### Finding the share of Pt replaced by Pd that gives Pt2Ge (P-62m) the desired density

At which share of Pt replaced by Pd does the density of Pt2Ge (P-62m) come to 12.27 g/cm³, within 0.30 g/cm³? The question was answered with PET-OMat-S calculations carried out in UPET. Runs are available at 0, 33.3, 66.7, 83.3 and 100 % and at no other settings, which means the setting in question can only be one of these.

At 83.3 %, the first value obtained is 11.21 g/cm³.

Since the value is too low and one run cannot indicate the direction, a second calculation is carried out at 33.3 %, with a result of 14.14 g/cm³.

A linear estimate from the last two results places the target near 65 %. The closest setting available is 66.7 %, where the value is 12.17 g/cm³.

This satisfies the tolerance, and the search is complete.